This search covers 10 crystals of space group I-42m. The goal is a transverse speed of sound of 2.5 km/s within 0.1 km/s, and we calculate candidates one at a time using PBEsol in VASP 6.6.1.

We already have the mean nearest-neighbour distance for all candidates from earlier calculations. Here they are:

```
candidate   mean nearest-neighbour distance (Å)
Zn2InCuS4                                2.3147
BeAg2SnS4                                2.2553
BaSrHf2O6                                2.1992
Zn4TeSe2S                                2.3973
NbCu3Te4                                 2.5598
InCd2AuSe4                               2.6021
NbCu3S4                                  2.2698
NbCu3Se4                                 2.3899
Mg2AlCuS4                                2.3147
Ag2HgSnSe4                               2.5954
```

For crystals of space group I-42m, earlier calculations suggest that the mean nearest-neighbour distance and the transverse speed of sound tend to move in opposite directions: a larger mean nearest-neighbour distance mostly means a lower transverse speed of sound. That guides which candidate to try.

The first candidate is Zn4TeSe2S, and its transverse speed of sound comes out as 2.3 km/s.

Below the target. Zn2InCuS4 has a smaller mean nearest-neighbour distance, 2.3147 Å, and gives 2.6 km/s.

So this is the one, and no further candidates need checking.